**Searching among crystals of space group R-3m for a target formation energy**

This search goes through 11 crystals of space group R-3m looking for a formation energy of -1.237 eV/atom (tolerance 0.080 eV/atom). Each candidate is calculated on its own, using PBEsol in VASP. Earlier calculations give the mean nearest-neighbour distance for all candidates, collected in this table.

```
candidate,mean nearest-neighbour distance (Å)
ZnPdO2,1.944
Hg4P,3.016
SrMgS2,2.734
Zr2FePd3,2.679
Cu3AgRu4,2.630
Sr3Ta2O8,1.989
Ti2VB6,1.930
Li4BrN,2.099
Ti2MnNi3O8,1.906
Hf2Mo3N5,2.179
ZnFe2Co4Si,2.375
```

Earlier results for crystals of space group R-3m show that those with a larger mean nearest-neighbour distance mostly have a higher formation energy, which helps pick the next candidate.

We started with Cu3AgRu4. Its formation energy comes out at 0.393 eV/atom. Too high, so we chose ZnPdO2, with a smaller mean nearest-neighbour distance of 1.944 Å. It gives -0.808 eV/atom. Since the value exceeds the target, the next candidate is Ti2MnNi3O8, whose mean nearest-neighbour distance is smaller at 1.906 Å. Its result is -1.818 eV/atom. Too low, so we chose Ti2VB6, with a larger mean nearest-neighbour distance of 1.930 Å. It gives -1.011 eV/atom. Stopping the search for now, with the target of -1.237 eV/atom not reached. Based on the rule behind the search and the results in hand, the crystal would need a mean nearest-neighbour distance in the range 1.906 Å to 1.930 Å, and none of the remaining candidates is in that range. The closest value came from Ti2VB6: -1.011 eV/atom.